**Matching a required maximum zone-centre phonon frequency without LO shift within crystals that contain arsenic**

We search 13 crystals that contain arsenic for a maximum zone-centre phonon frequency without LO shift of 238.0 cm⁻¹ within 10.0 cm⁻¹, running MACE-MPA-0 in MACE 0.3.16 on one candidate after another.

The table below lists the volume per atom of each candidate from earlier calculations.

\begin{tabular}{lrr}
\hline
candidate & structure & volume per atom (Å³) \\
\hline
GaIn4As5 & R3m & 28.6 \\
In2AsN & Pmn2\_1 & 21.7 \\
AlPtIrAs & Pmn2\_1 & 16.0 \\
AlGaSbAs & Pmm2 & 26.5 \\
Mg10AlAs & Amm2 & 21.7 \\
InBAsN & R3m & 15.4 \\
Li3ScMo2As2O14 & P-1 & 12.5 \\
Ca3TiAs2C & P-6m2 & 22.9 \\
AlGa2SbAs2N2 & P3m1 & 17.8 \\
Al4As3P & Cm & 22.7 \\
Mn2Cd2AsP & P4mm & 16.9 \\
Al3Ga3AsP5 & P3m1 & 21.3 \\
GaSbAs2 & R3m & 28.7 \\
\hline
\end{tabular}

Earlier results for crystals that contain arsenic show that a larger volume per atom mostly goes with a lower maximum zone-centre phonon frequency without LO shift. This guides the choice of the next candidate.

The first candidate is AlGa2SbAs2N2, with a maximum zone-centre phonon frequency without LO shift of 602.8 cm⁻¹. The result exceeds the target. We move to a larger volume per atom and take AlGaSbAs (26.5 Å³), which yields 307.1 cm⁻¹. The linear estimate from the last two results points to a volume per atom near 28.5 Å³. We take GaIn4As5 (28.6 Å³), the nearest of those left, and get 232.7 cm⁻¹. This crystal satisfies the target of 238.0 cm⁻¹ within the tolerance, and the search closes after three runs.